Goal: a band gap of 4.55 eV for Li3ClO (Pm-3m), within 0.01 eV, by tuning the biaxial strain in the (111) plane. Calculations: PBE in SIESTA 5.4.2. I can only run the calculations at 0, +0.75, +1.5 and +2.25 %.

At 0 % the result is 4.81 eV.

My starting point was already at the end of the range, and the result there was too high. That leaves only one direction to go, so the next run was +1.5 %, which gave 4.64 eV.

The linear estimate from the last two runs is about +2.29 %. I used +2.25 %, the closest setting, and got 4.55 eV.

That matches 4.55 eV within tolerance. Done.

The table below collects the runs from this entry in the order I ran them.

| strain (%) | band gap (eV) |
|---|---|
| 0 | 4.81 |
| 1.5 | 4.64 |
| 2.25 | 4.55 |